Search among crystals that contain tungsten for a target band gap

A band gap of 1.07 eV, within 0.04 eV, is the target of this search among 12 crystals that contain tungsten. For each candidate, the band gap is obtained from a separate LDA calculation in the unnamed plane-wave code. The candidates are listed below together with their mean atomic mass, which is known beforehand.

| candidate | mean atomic mass (u) |
|---|---|
| WN2 (P6_422) | 70.62 |
| WO3 (Pbcm) | 57.96 |
| WP2 (Cmc2_1) | 81.93 |
| WGe2 (Pnma) | 109.70 |
| WSeS (P-3m1) | 98.29 |
| WS3 (ReO3 type) | 70.00 |
| LaWN3 (R3c) | 72.95 |
| WC (WC type) | 97.93 |
| WS2 (P6_3/mmc) | 82.65 |
| WP (Pnma) | 107.41 |
| WS2 (P-3m1) | 82.65 |
| Na2WO4 (spinel) | 41.97 |

Candidates are selected using a trend found in earlier results for crystals that contain tungsten: those with a higher mean atomic mass mostly have a smaller band gap. The calculation of WC is carried out first and gives 0.00 eV. A lower mean atomic mass is sought in the next candidate because the last result lies below the target. This leads to WS2 (P6_3/mmc), with 82.65 u, which gives 0.84 eV. From the last two results, a linear estimate points to a mean atomic mass of roughly 78.47 u. Among those left, WP2 is closest with 81.93 u. It returns 0.00 eV. Contrary to expectation, WP2 gives a value further from the target. This indicates that the mean atomic mass is not all that counts, and further candidates are considered. A lower mean atomic mass is sought in the next candidate because the last result lies below the target. This leads to WS3, with 70.00 u, which gives 0.00 eV. This result is below the target, so a crystal with a lower mean atomic mass is taken next: WO3, whose mean atomic mass is 57.96 u. It gives 1.09 eV. The search ends here, since this crystal reaches the target of 1.07 eV within the tolerance after five runs.